Finding a crystal with a wanted maximum zone-centre phonon frequency without LO shift among crystals of two elements

Using Quantum ESPRESSO with PBE+D2, the maximum zone-centre phonon frequency without LO shift is calculated for one candidate at a time, to find which of 12 crystals of two elements has a value of 504 cm⁻¹, within 10 cm⁻¹. For each candidate, the mean nearest-neighbour distance has been calculated before, and the values are given in the table below.

| candidate | mean nearest-neighbour distance (Å) |
|---|---|
| GaP (wurtzite) | 2.3427 |
| MgCl2 (R-3m) | 2.5125 |
| ZrN (rock salt) | 2.2954 |
| Li2Se (antifluorite) | 2.5937 |
| AlNi (CsCl type) | 2.4803 |
| Rb2Te (antifluorite) | 3.6565 |
| TiN (rock salt) | 2.1201 |
| AlN (wurtzite) | 1.8976 |
| Li2Te (antifluorite) | 2.7884 |
| Si5Ge3 (P-43m) | 2.3614 |
| ScAl3 (Cu3Au type) | 2.8983 |
| NiGe (CsCl type) | 2.5446 |

For crystals of two elements, previous calculations suggest that a larger mean nearest-neighbour distance usually goes together with a smaller value of the maximum zone-centre phonon frequency without LO shift. The search made use of this trend. The search starts with Li2Se, which gives 371 cm⁻¹. The result lies below the target, so ZrN is tried next, as its mean nearest-neighbour distance is smaller (2.2954 Å). It gives 475 cm⁻¹. A linear estimate points to a mean nearest-neighbour distance of about 2.2122 Å. Among the remaining crystals, TiN is closest (2.1201 Å). For it, 508 cm⁻¹ is found. This is within the tolerance of the target, so this crystal is the one that was looked for.